# Search over pressure for a target lattice parameter a of Ag2PdO2 (Immm)

Calculations with PET-OMat-S, performed in UPET, were used to establish at which pressure the lattice parameter a of Ag2PdO2 (Immm) came to 2.98 Å within a tolerance of 0.01 Å. Runs were possible only at the following settings: 0, 2, 4 and 8 GPa.

Starting at 0 GPa, the calculation gave a value of 3.06 Å. The current value was too high, and because pressure usually shortens the lattice parameters, the search turned to the side this implied. At 4 GPa the result was 3.02 Å. A linear estimate from the last two runs placed the target near 8.0 GPa. The run was made at the closest available setting, 8 GPa, and gave 2.98 Å. As this was within the tolerance, the search stopped at that point.